Among 10 crystals of space group Cm, the one with a band gap of 3.969 eV, within 0.100 eV, was sought by calculating one candidate after another with PBEsol in CP2K. The candidates are listed below together with their mean atomic mass, known in advance.

| candidate | mean atomic mass (u) |
|---|---|
| V4GeSn3 | 79.07 |
| La2TaSbO8 | 59.04 |
| Cr3WMo2N6 | 51.31 |
| Sc3AlO6 | 25.78 |
| Hg2SeS | 128.05 |
| Ti2Nb2MoN5 | 44.75 |
| TiSn3TeSe3S4 | 74.73 |
| Sc4GaInN6 | 37.37 |
| AlGaInAs3 | 72.72 |
| Al7GaN8 | 23.17 |

The choice of candidates was guided by a trend seen earlier for crystals of space group Cm: where the mean atomic mass is higher, the band gap is mostly smaller.

Starting with V4GeSn3, the calculation yields 0.000 eV. The value is too low, which points to a crystal with a lower mean atomic mass, and Al7GaN8, whose mean atomic mass is 23.17 u, yields 3.904 eV. This crystal meets the target within the tolerance and ends the search.